Calculations with PBE in the unnamed plane-wave code are used to determine the share of Te replaced by Se at which the bulk modulus of HgTe (zinc blende) equals 37.72 GPa, within 0.40 GPa. The settings at which a calculation may be performed are restricted to 0, 25, 50, 75 and 100 %.

The search is begun at 25 %, where 35.92 GPa is found.

As the result lies too low and one run gives no direction, a second calculation is carried out at 50 %. It yields 37.88 GPa. Since this lies within the tolerance, no further run is needed.